The aim was to find which of 13 crystals that contain tantalum had a density of states near the Fermi level of 0.723 states/eV per atom, within 0.030 states/eV per atom. The density of states near the Fermi level was calculated with r2SCAN in GPAW 26.7.0 for one candidate at a time.

For each candidate, the mean nearest-neighbour distance obtained in earlier calculations is listed in the table that follows.

| candidate | mean nearest-neighbour distance (Å) |
|---|---|
| TaNbN2 (Imm2) | 2.2247 |
| Ta3As5 (Pmmm) | 2.7234 |
| TaMoSiC (R3m) | 2.2731 |
| TiTa3Mo4 (Cmm2) | 2.7097 |
| TaW (Cmmm) | 2.7786 |
| Ti3TaAl2C2 (P3m1) | 2.3058 |
| ZrTaSiGe (Pmmm) | 2.6750 |
| TiTaMoC3 (P3m1) | 2.1858 |
| TaNbP2 (P-6m2) | 2.5389 |
| ScTaN2 (P6_3/mmc) | 2.2046 |
| Ta2SiGe (Pmmm) | 2.6112 |
| LiTaRu2 (Heusler) | 2.6364 |
| Ta3Rh (Cu3Au type) | 2.8963 |

The choice of candidates was guided by earlier results for crystals that contain tantalum, in which the density of states near the Fermi level was mostly higher where the mean nearest-neighbour distance was larger.

1. TiTaMoC3 was calculated first, and its density of states near the Fermi level was found to be 0.391 states/eV per atom.
2. The value lay below the target, so the search moved to a larger mean nearest-neighbour distance. For TaNbP2, with 2.5389 Å, the calculation gave 0.156 states/eV per atom.
3. Against the expected tendency, TaNbP2 gave a value further from the target, so the mean nearest-neighbour distance could not account for everything. As the value fell short of the target, the next candidate was Ta3Rh, whose mean nearest-neighbour distance was larger at 2.8963 Å. The result was 1.074 states/eV per atom.
4. By a linear estimate from the two latest results, the target corresponds to a mean nearest-neighbour distance of about 2.7596 Å. The closest remaining candidate, TaW at 2.7786 Å, yielded 0.735 states/eV per atom.

This result identified the crystal that had been sought, after four runs.